This study searches 12 crystals of space group I-4 for an effective electron mass of 0.27 mₑ within 0.02 mₑ. Each candidate is evaluated in turn with r2SCAN as implemented in VASP 6.6.1. For each candidate, the band gap is already available from earlier calculations and is reported below.

\begin{tabular}{lr}
\hline
candidate & band gap (eV) \\
\hline
BeAg2SnSe4 & 0.850 \\
ZnIn2Se4 & 1.494 \\
Si5GeN8 & 4.253 \\
YAlGa2N4 & 2.465 \\
Hf2TaAlO8 & 3.946 \\
GaIn4P5 & 1.239 \\
GeCO4 & 5.345 \\
Al2HgS4 & 2.493 \\
MgAg2GeSe4 & 0.969 \\
ZnGa2Se4 & 2.025 \\
AlGaAg2Se4 & 1.278 \\
ZnAl2Se4 & 2.875 \\
\hline
\end{tabular}

For crystals of space group I-4, earlier data suggest that the effective electron mass is mostly larger where the band gap is larger, which is used to direct the search.

1. The search starts with AlGaAg2Se4, yielding 0.13 mₑ.
2. With the value too low, a larger band gap is sought, and ZnIn2Se4 (1.494 eV) is selected. It returns 0.15 mₑ.
3. Since the result lies below the target, the next candidate should have a larger band gap. The choice is ZnGa2Se4 (2.025 eV), giving 0.17 mₑ.
4. From a linear estimate through the last two points, the target should lie at a band gap of approximately 4.680 eV. We therefore calculate Si5GeN8 (4.253 eV), the nearest remaining candidate, obtaining 0.68 mₑ.
5. A straight line through the last two results places the target at a band gap of about 2.462 eV. Of the remaining candidates, YAlGa2N4 (2.465 eV) comes closest and gives 0.26 mₑ.

As this matches the target within the tolerance, the crystal sought has been found and the search terminates.